The search covers 8 films with (10-10) faces that contain fluorine and looks for an ionisation energy of 8.605 eV ± 0.080 eV. Each candidate gets its own PBEsol calculation in VASP 6.6.1. The table lists the band gap of every candidate, taken from earlier calculations.

| candidate | crystal structure | film | band gap (eV) |
|---|---|---|---|
| Li2ZrF6(10-10) | P-31m | 8.6 Å | 6.8 |
| ZnSnF6(10-10) | R-3 | 6.0 Å | 2.4 |
| Ba3Cl5F(10-10) | – | 14 Å, F at the surface | 4.8 |
| LiAuF6(10-10) | R-3 | 4.3 Å | 0.4 |
| AlF3(10-10) | R-3c | 5.7 Å | 6.0 |
| LuF3(10-10) | P-3m1 | 10.1 Å | 6.3 |
| YF3(10-10) | P-3m1 | 6.8 Å | 7.1 |
| LiAgF2(10-10) | R-3m | 5.1 Å | 1.3 |

Among films with (10-10) faces that contain fluorine, earlier results show that a larger band gap mostly goes with a higher ionisation energy. This guides the choice. We start with LiAgF2(10-10). Its ionisation energy comes out as 5.738 eV. Since the value is too low, we choose YF3(10-10), whose band gap is larger at 7.1 eV. Its result is 8.921 eV. From a straight line through the last two points, the target falls at a band gap of about 6.5 eV. We take LuF3(10-10) (6.3 eV), the nearest one left, and get 8.619 eV. The value falls within the tolerance, which makes this the crystal the search looks for.